## Finding the biaxial strain in the (10-10) plane that gives LiBr (NiAs type) the wanted minimum direct gap

For LiBr (NiAs type), we look for the biaxial strain in the (10-10) plane at which the minimum direct gap comes to 5.001 eV, allowing 0.008 eV either way. We use PW91 in FLEUR MaX-R8.1 for each calculation. A different method, PBE, was used earlier to relax the crystal structures. The available settings are -3, -2, -1 and 0 %, and runs can only be done at these values.

The calculation at 0 % comes first and gives 4.888 eV. Here is what we know so far: the first run used the end of the range, and its value is too low. The remaining settings all lie on one side of it. Trying -1 % next, we get 4.949 eV. A linear estimate based on the last two runs points to about -1.9 %. At -2 %, the nearest available setting, the result is 5.004 eV. This falls within the tolerance, so the search is finished.